# Band gap screening across crystals of space group I4mm that contain chlorine

Among 9 crystals of space group I4mm that contain chlorine, I searched for a band gap of 1.388 eV within 0.100 eV, running PBE in VASP for one candidate at a time.

The table lists the volume per atom for each candidate, from previous calculations.

| candidate | volume per atom (Å³) |
|---|---|
| K2WBr5Cl | 32.0 |
| BaSr3Cl4F4 | 21.4 |
| Cs2CdCl3F | 33.1 |
| La3YCl4O4 | 19.3 |
| In4Tl4I3Br4Cl | 35.6 |
| La3BiCl4O4 | 19.8 |
| Cs2SnICl5 | 37.2 |
| Cs2InBiBrCl5 | 39.0 |
| Cs2InBiBr5Cl | 42.0 |

For crystals of space group I4mm that contain chlorine, previous results show a trend: larger volume per atom, mostly smaller band gap. The choice of candidates follows it. The calculated band gap of Cs2CdCl3F, the first candidate, is 3.284 eV. Above target, so the next candidate has a larger volume per atom: Cs2InBiBr5Cl at 42.0 Å³. It gives 0.949 eV. Fitting a line through the last two results gives a volume per atom of roughly 40.3 Å³. Of the remaining crystals, Cs2InBiBrCl5 comes closest with 39.0 Å³, and gives 1.397 eV. This crystal meets the target within the tolerance. Total: three runs.